The aim is to find the pressure at which the lattice parameter a of GaBiTeSe2 (P3m1) reaches 4.0523 Å, within 0.0020 Å. This is determined by calculations with rev-vdW-DF2 in VASP 6.6.1. Runs can be carried out at 0, 0.5, 1 and 1.5 GPa only.

A first calculation is carried out at 0 GPa. It gives 4.0630 Å. The present value is too high. As pressure usually shortens the lattice parameters, the appropriate next setting is 0.5 GPa. The calculation at this setting gives 4.0519 Å. The result matches the target within the tolerance, and the workflow stops after two runs. From the runs on either side, the setting that gives exactly 4.0523 Å is estimated by interpolation to be about 0.482 GPa.